### Exercise: setting the volume per atom of MnGaCu2Te4 (I-4) by changing the biaxial strain in the (001) plane

We want to know at which biaxial strain in the (001) plane the volume per atom of MnGaCu2Te4 (I-4) comes to 26.535 Å³, allowing 0.020 Å³ either way. PBEsol calculations in the unnamed code will tell us. In this exercise, calculations are limited to -1.6, -0.8, 0, +0.8 and +1.6 %.

Our first run is at 0 %. The result is 26.423 Å³. At this point the result is too low, and stretching a crystal usually gives it more volume. The search therefore continues with +0.8 %, which yields 26.538 Å³. That meets the target of 26.535 Å³ within the tolerance, and the search ends.